Which strain along [0001] under uniaxial stress gives AlGaPN (P3m1) the wanted mean nearest-neighbour distance

The question for AlGaPN (P3m1) is which strain along [0001] under uniaxial stress gives a mean nearest-neighbour distance of 2.076 Å within 0.001 Å. Runs with PBEsol in Quantum ESPRESSO 7.5 settle it. Runs are possible only at 0, +1, +2 and +3 %, so the answer is limited to these settings.

The search begins at 0 %, which gives 2.059 Å.

Setting +2 % is tried next and gives 2.070 Å. The choice follows from the last result being too low, since stretching a crystal usually moves its atoms apart.

A linear estimate from the last two runs puts the target near +3.1 %. We run at +3 %, the closest available setting, and obtain 2.076 Å.

The result is close enough to 2.076 Å, and no further runs are needed.

All runs so far are collected below in the order they were carried out.

```
strain (%)  mean nearest-neighbour distance (Å)
0                                         2.059
2                                         2.070
3                                         2.076
```